The aim is to find, among 11 crystals that contain indium, one whose Young's modulus is 104.2 GPa within 8.0 GPa. Candidates are done one at a time, with PET-OMat-S in UPET 0.3.1.

The table below gives the volume per atom of each candidate, taken from earlier calculations.

| candidate | structure | volume per atom (Å³) |
|---|---|---|
| Ga6InN7 | R-3m | 10.24 |
| TiInAs2 | P3m1 | 27.11 |
| In6SbAs4P | P3m1 | 30.21 |
| InAuTe2 | R3m | 34.88 |
| Al5InAs3P3 | Cm | 23.04 |
| GaIn4As2P3 | Imm2 | 26.50 |
| YIn5N6 | C2/m | 13.35 |
| InAgSeS | Cc | 26.99 |
| AlIn2AsP2 | P3m1 | 25.43 |
| Ga2InP3 | I-4m2 | 22.64 |
| GaIn4Sb5 | R3m | 35.29 |

The candidates are crystals that contain indium. In earlier results for such crystals, a larger volume per atom mostly went with a lower Young's modulus. This rule guides the search.

The first calculation, for YIn5N6, gives 223.2 GPa. Since this exceeds the target, the search moves to a larger volume per atom. Al5InAs3P3 has 23.04 Å³ and gives 100.8 GPa. This is the crystal that was sought. The search ends.